### Ge (diamond): solving for the strain along [001] under uniaxial stress at a wanted uniaxial stress

Question: at what strain along [001] under uniaxial stress does the uniaxial stress of Ge (diamond) reach −1.4 GPa, within 0.2 GPa? I answered this with PET-OMat-S calculations in UPET. The setting can only take the values -2, -1, +1 and +2 %.

First run, at +1 %: 0.8 GPa. The last value is too high, and more stretching needs more tensile stress. The next setting is therefore −1 %, with a result of −0.7 GPa.

From a linear estimate the target lies at about −1.9 %, so next is −2 %, the closest available. It gives −1.5 GPa. The target was −1.4 GPa, and this result is within the tolerance, which ends the search.